Candidates among zinc-doped crystals for a set maximum gap near the Fermi level

r2SCAN+rVV10 calculations in the unnamed code are run on 17 zinc-doped crystals, one at a time, until one shows a maximum gap near the Fermi level of 5.7 eV within 0.2 eV. Earlier calculations give the change in volume per atom of each candidate:

```
candidate   crystal structure                                                               defect  change in volume (%)
Mg2AlAgTe4              I-42m                                           Zn-doped, cell of 40 atoms                 −0.22
InSe                      R3m                                           Zn-doped, cell of 28 atoms                 −3.37
MgGa2O4                  Imma                                           Zn-doped, cell of 56 atoms                  0.51
YAl3B4O12                 R32                                           Zn-doped, cell of 40 atoms                  2.02
GeBi2Te4                 R-3m                                           Zn-doped, cell of 28 atoms                 −1.81
HfSiO4               I4_1/amd                                           Zn-doped, cell of 48 atoms                  1.49
MgAg2SnTe4              I-42m                                           Zn-doped, cell of 40 atoms                 −0.93
Al2Ga2As3P                R3m                                           Zn-doped, cell of 32 atoms                 −0.16
SrTiO3                 I4/mcm                                           Zn-doped, cell of 40 atoms                  0.49
Ga6P5N                     Cm                                           Zn-doped, cell of 36 atoms                 −0.26
GaCuTe2                 I-42d  Zn-doped, +1.6% biaxial strain in the (001) plane, cell of 32 atoms                  1.19
AlBO3                    R-3c                                           Zn-doped, cell of 40 atoms                  2.04
CdSe                 wurtzite                                           Zn-doped, cell of 36 atoms                 −1.30
AlIn3P4                 P-42m  Zn-doped, −2.4% biaxial strain in the (001) plane, cell of 32 atoms                 −0.06
CdGeP2                  I-42d                                           Zn-doped, cell of 32 atoms                 −0.08
GeSe                     Pnma                                           Zn-doped, cell of 32 atoms                  0.83
LiCl                     Immm  Zn-doped, +1.5% biaxial strain in the (110) plane, cell of 54 atoms                  0.81
```

In earlier results on zinc-doped crystals, the maximum gap near the Fermi level was mostly larger for those with a larger change in volume per atom. This trend guides the choice.

For Zn-doped Ga6P5N, the first candidate, the calculated maximum gap near the Fermi level is 0.4 eV. Since the value falls short of the target, we pick Zn-doped AlBO3, with a larger change in volume per atom of 2.04 %. Its result is 6.8 eV. Drawing a straight line through the last two points gives a change in volume per atom of about 1.64 % for the target. Zn-doped HfSiO4, with 1.49 %, is the nearest remaining candidate and gives 5.6 eV. After three runs, Zn-doped HfSiO4 reaches 5.6 eV, close enough to 5.7 eV.